## Screening crystals that contain selenium for a target minimum direct gap

We search 11 crystals that contain selenium for a minimum direct gap of 2.6 eV, allowing a deviation of 0.1 eV. The calculations, one candidate at a time, use r2SCAN+D3(BJ) in VASP. The mean atomic mass of every candidate is known in advance and is given in the following table.

```
candidate           mean atomic mass (u)
HfTiSe2S2 (Pm)                      74.7
W3Se2S4 (Cm)                        93.1
MoSeS (R3m)                         69.0
PtSnSe2S2 (P3m1)                    89.3
LiGeBSe4 (I-4)                      58.0
W2Mo2TeSe7 (Pm)                    103.3
Al2Ga6TeSe7 (P3m1)                  72.0
W4Te3Se5 (Cm)                      126.1
SiSe2 (C222_1)                      62.0
Ga4TeSeS2 (Cm)                      68.7
W2TeSeS2 (P3m1)                    106.4
```

We can guide the search with a trend seen in earlier results for crystals that contain selenium: where the mean atomic mass is higher, the minimum direct gap is mostly smaller.

The calculation for HfTiSe2S2, our first candidate, yields 0.5 eV.

That falls short of the target, so we move to SiSe2, which has a lower mean atomic mass of 62.0 u. The calculation gives 2.3 eV.

A straight line through the last two results puts the target at a mean atomic mass of about 59.9 u. Nearest remaining: LiGeBSe4 (58.0 u), which gives 2.6 eV.

With this result the search is over, because this crystal is the one being sought.